**Setting biaxial strain in the (0001) plane so that InN (wurtzite) has the wanted transverse speed of sound**

At which biaxial strain in the (0001) plane does the transverse speed of sound of InN (wurtzite) reach 2.804 km/s, within 0.006 km/s? We answer this with PBEsol calculations in Quantum ESPRESSO. The settings available for the runs are -3, -1.5, 0, +1.5 and +3 %, and no others.

First setting: 0 %. Result: 2.792 km/s. Too low so far. To learn which way to move, we add a run at -1.5 %, which gives 2.746 km/s.

The value moved away from the target, so we turn around and try +1.5 %. The result is 2.822 km/s. The search stops here. The results for 0 % and +1.5 %, adjacent settings, enclose the target of 2.804 km/s, but neither is close enough. We record 0 %, with 2.792 km/s, as the closest, and estimate by linear interpolation that the target would be reached at about +0.6 %.

The runs described above are summarized below in the order they were performed.

\begin{tabular}{lr}
\hline
strain (\%) & transverse speed of sound (km/s) \\
\hline
0 & 2.792 \\
-1.5 & 2.746 \\
1.5 & 2.822 \\
\hline
\end{tabular}